**Tuning the density of ZrRuMo4N6 (P3m1) by strain along [1-100] under uniaxial stress**

At which strain along [1-100] under uniaxial stress does the density of ZrRuMo4N6 (P3m1) come to 8.69 g/cm³, within 0.01 g/cm³? Calculations with PBE in VASP 6.6.1 answer this. Runs are available only at the following settings: -2, -1, 0, +1 and +2 %.

The first run, at 0 %, gives 8.76 g/cm³. So far the result is too high. It is known that stretching a crystal usually lowers its density, which points the search toward +1 %. That run gives 8.73 g/cm³. The last two runs, joined by a straight line, give an estimate of about +2.3 %. The next run therefore goes to +2 %, the nearest available setting, giving 8.69 g/cm³. That is within the tolerance, so the search ends here.